The aim is a mean nearest-neighbour distance of 2.8901 Å for BaSn5 (P6/mmm), within 0.0100 Å. The share of Sn replaced by Ga required is searched for with PBEsol in GPAW 26.7.0. Calculations are available for 0, 20, 60, 80 and 100 % only.

A first run at 100 % gives 2.8339 Å.

Since the value at the extreme setting was already too low, the search is limited to the settings on one side. 80 % is tried next and gives 2.8874 Å. This is within the tolerance, and the search is ended.